Search among 12 crystals of three elements for a minimum direct gap of 3.63 eV, tolerance 0.20 eV. Each candidate run separately with G0W0@PBEsol in VASP 6.6.1. Relaxation was done separately, with PBEsol. Known mean atomic mass for each candidate:

| candidate | structure | mean atomic mass (u) |
|---|---|---|
| SrClF | P4/nmm | 47.4 |
| ZrSiO4 | F-43m | 30.6 |
| BaTiO3 | R3m | 46.6 |
| Sc3InN4 | Cmmm | 38.2 |
| TaCu3S4 | P-43m | 62.5 |
| KLiSe2 | P6_3/mmc | 51.0 |
| Mg2NF | I4_1/amd | 20.4 |
| MgZn2Te3 | P3m1 | 89.6 |
| Si3Ge4Sn | P-43m | 61.7 |
| TiPdSi | half-Heusler | 60.8 |
| ZnBeS2 | P-4m2 | 34.6 |
| CuScO2 | P6_3/mmc | 35.1 |

For crystals of three elements, a higher mean atomic mass mostly goes with a smaller minimum direct gap. That is from earlier results. We use it to pick the next candidate. Began with Sc3InN4, which gives 1.77 eV. This is below the target, so a crystal with a lower mean atomic mass is next: Mg2NF, with 20.4 u. It gives 4.10 eV. From the last two results, a straight line points to a mean atomic mass of about 24.0 u. Ran ZrSiO4 (30.6 u): 7.17 eV. ZrSiO4 moved away from the target, against the rule of thumb. So mean atomic mass is not all that counts. Search continues. Over target, so higher mean atomic mass next. Candidate CuScO2, mean atomic mass 35.1 u. Result: 3.51 eV. This is the crystal we were looking for. The search ends.